Starting from 8 crystals of four elements, candidates were calculated one by one with PET-OMAD-S in UPET to find one with a bulk modulus of 42 GPa, within 5 GPa. The volume per atom of each candidate was known from earlier calculations and is listed below.

| candidate | structure | volume per atom (Å³) |
|---|---|---|
| Nb3V3CN5 | Cm | 9.506 |
| Y9ScIn2N12 | C2/m | 13.716 |
| CuPd5As2P2 | Fmm2 | 17.390 |
| Cd5HgSeS5 | P3m1 | 25.386 |
| AlGaInSb3 | P3m1 | 30.661 |
| Cs2Au2Br3Cl3 | Fmm2 | 30.940 |
| Zn2Cd3Hg5Te10 | P1 | 33.068 |
| Sc2ZrAs2Se2 | Pmmm | 21.858 |

In earlier results for crystals of four elements, those with a larger volume per atom mostly had a lower bulk modulus, and this trend guided the search. First, Y9ScIn2N12 was calculated, giving 165 GPa. To bring the value down, a larger volume per atom was needed. Sc2ZrAs2Se2, with a volume per atom of 21.858 Å³, came next and gave 86 GPa. From the last two results, a straight line pointed to a volume per atom of about 26.393 Å³. The remaining crystal closest to this was Cd5HgSeS5, with 25.386 Å³. Its result was 58 GPa. Since the value was too high, AlGaInSb3 was calculated next, as its volume per atom of 30.661 Å³ was larger. The result was 47 GPa. This was the crystal that had been looked for, and the search ended after four runs.